Target for NbAs (I4_1md): a mean nearest-neighbour distance of 2.6005 Å, within 0.0008 Å. I vary the shear strain between [001] and [110] and calculate each setting with WC in GPAW 26.7.0. The settings available to me are 0, +1.12, +2.25 and +3.38 %, and no others.

I start at +3.38 %, which gives 2.5906 Å. The first run already sat at an end of the available settings and gave a value that is too low. Only one direction is left to try. I took +1.12 %, which gives 2.6010 Å. The result matches the target of 2.6005 Å closely enough, so I end the search.